# Which biaxial strain in the (110) plane gives Ni3Si (Cu3Au type) the Fermi velocity we want

The question is at which biaxial strain in the (110) plane the Fermi velocity of Ni3Si (Cu3Au type) reaches 1.555 ×10⁵ m/s, within 0.002 ×10⁵ m/s. I answered it with r2SCAN calculations in the unnamed code. I can only run it at -2, -1, 0, +1 and +2 %.

At +2 %, the first result is 1.551 ×10⁵ m/s. My first run sat at the very end of the available settings. Its value came out too low. So the search can only move in one direction. I ran 0 % next. The result is 1.572 ×10⁵ m/s. The target is bracketed by 0 % and +2 %. A run at +1 %, between the two, gives 1.555 ×10⁵ m/s. That is within the tolerance, so the search stops here.